### Protocol: setting the volume per atom of ZnCO3 (R-3c) through the biaxial strain in the (10-10) plane

We look for the biaxial strain in the (10-10) plane that brings the volume per atom of ZnCO3 (R-3c) to 9.679 Å³ within 0.020 Å³, calculating with PBE in Quantum ESPRESSO 7.5. We can perform runs at -3, -2, -1 and 0 %, but at no other settings.

We begin at 0 %, which yields 9.802 Å³.

The value so far is too high. Since stretching a crystal usually gives it more volume, the next run moves to -1 %, which gives 9.678 Å³. With this the target of 9.679 Å³ is met within the tolerance, and the search is complete.